The search looked for a minimum optical phonon frequency of 44.1 cm⁻¹, within 4.0 cm⁻¹, among 17 crystals that contain indium. Each candidate was calculated in turn in UPET at the PET-OMat-S level.

The bulk modulus of each candidate, known from earlier calculations, was as follows.

<table>
<tr><th>candidate</th><th>bulk modulus (GPa)</th></tr>
<tr><td>AlGaInP3 (P6_3mc)</td><td>70</td></tr>
<tr><td>Y2Sc2InN5 (R-3m)</td><td>169</td></tr>
<tr><td>Ga3InBSb5 (R3m)</td><td>47</td></tr>
<tr><td>Sc2AlInN4 (Cm)</td><td>192</td></tr>
<tr><td>In2Ag3Bi2 (C2/m)</td><td>50</td></tr>
<tr><td>AlGaIn2O6 (P-6m2)</td><td>174</td></tr>
<tr><td>In2AsP (R-3m)</td><td>60</td></tr>
<tr><td>In4NiCu7 (P-3m1)</td><td>107</td></tr>
<tr><td>GaInBiP (Pmm2)</td><td>44</td></tr>
<tr><td>In4CuAu (P4/mmm)</td><td>53</td></tr>
<tr><td>LiInCdNi (F-43m)</td><td>73</td></tr>
<tr><td>LuMgGa3In3 (P-4m2)</td><td>53</td></tr>
<tr><td>Al2GaIn2Sb5 (Imm2)</td><td>42</td></tr>
<tr><td>Sc3In2N5 (C2/m)</td><td>178</td></tr>
<tr><td>YSc3In3N7 (I4mm)</td><td>168</td></tr>
<tr><td>Zr2InCdNi (Cmmm)</td><td>95</td></tr>
<tr><td>Sc4AlIn2N7 (R3m)</td><td>189</td></tr>
</table>

The search was guided by a trend seen earlier for crystals that contain indium: where the bulk modulus was higher, the minimum optical phonon frequency was mostly higher as well. The search began with LiInCdNi, which gave 122.6 cm⁻¹. Too high. The search moved to a lower bulk modulus and chose Al2GaIn2Sb5, at 42 GPa, which gave 37.9 cm⁻¹. Drawing a straight line through the previous two results pointed to a bulk modulus of about 44 GPa. Among those left, GaInBiP (44 GPa) was closest. Its result was 45.0 cm⁻¹. This was the crystal sought, and the search ended after three runs.